Locating the biaxial strain in the (001) plane at which WN (I4/mmm) attains a given density of states near the Fermi level

We sought the biaxial strain in the (001) plane at which the density of states near the Fermi level of WN (I4/mmm) reaches 0.46 states/eV per atom to within 0.01 states/eV per atom, using PBE calculations in FLEUR. Runs are available at -1.2, 0, +1.2 and +2.4 % and at no other settings.

At 0 %, the initial run gave a value of 0.40 states/eV per atom.

The result lies below the target. To establish the trend, a second point was calculated at +1.2 %, giving 0.46 states/eV per atom. With this value inside the tolerance, the search was concluded.